## The strain along [0001] under uniaxial stress required for a target volume per atom of ZnSnO3 (R3c)

The task is to find the strain along [0001] under uniaxial stress at which ZnSnO3 (R3c) has a volume per atom of 11.71 Å³, within 0.01 Å³, using PBE in VASP 6.6.1. Calculations are available only at the following settings: -0.75, 0, +0.75 and +1.5 %.

The first run, at 0 %, gives 11.75 Å³. The result is too high, and because stretching a crystal usually gives it more volume, the next setting is −0.75 %. It yields 11.71 Å³. The value falls inside the tolerance around the target, 11.71 Å³, and the search ends.